The target was a band gap of 0.578 eV, within 0.100 eV, and the candidates were 10 crystals that contain aluminium. I calculated them one at a time with PBE in Quantum ESPRESSO 7.5.

Earlier calculations had given the formation energy for every candidate, listed below.

| candidate | structure | formation energy (eV/atom) |
|---|---|---|
| LaLuAl2O6 | R3 | -3.2641 |
| Al2GaAsN2 | P2_1 | -0.6704 |
| AlGaCu2S4 | P-3m1 | -0.5448 |
| GaAlSb2 | Pmn2_1 | -0.1656 |
| AlBP2 | R3m | -0.2617 |
| TaAlO4 | Cmc2_1 | -2.6937 |
| Nb3AlCo8 | C2/m | -0.2199 |
| Zn2Al5 | C2/m | 0.0123 |
| Al2GaInSb4 | P-4m2 | -0.1467 |
| Cs3NbAl2B3 | P-62m | 0.7725 |

For crystals that contain aluminium, a higher formation energy had mostly gone with a smaller band gap in earlier results. I chose candidates with that in mind. I started with GaAlSb2, which gave 0.457 eV. The result was below the target, so the next candidate needed a lower formation energy. I chose AlBP2 (-0.2617 eV/atom), which gave 0.633 eV. That matched the target of 0.578 eV within the tolerance, which made this crystal the answer.